Identifying, among single layers, a crystal with a given electron affinity

The question is which of 11 single layers has an electron affinity of 3.43 eV, within 0.10 eV. The electron affinity is calculated with PBE0@PBE in GPAW, one candidate at a time. The atomic positions and cell shapes had been optimized beforehand with rev-vdW-DF2. The candidates and their band gap, as known from earlier calculations, are set out below.

```
candidate   band gap (eV)
PbSeO3              5.614
BN                  6.334
BaSnF4              5.881
InBr                3.933
WMoTe4              2.257
Pb2TeSe             1.831
AlPN2               3.514
GeSnBi4Te8          1.609
WS2                 3.064
Na2ReI6             3.235
MoO3                3.928
```

The choice was guided by earlier results for single layers, in which a larger band gap usually accompanied a smaller electron affinity.

The search begins with Na2ReI6, which gives 4.11 eV. The result lies above the target, and the search moves to a larger band gap. For InBr (3.933 eV) the calculation yields 1.92 eV. According to a linear estimate, the target corresponds to a band gap of about 3.452 eV. The candidate closest to this among those left is AlPN2 (3.514 eV), with a result of 3.38 eV. This crystal is therefore the one that was sought, and the search ended there.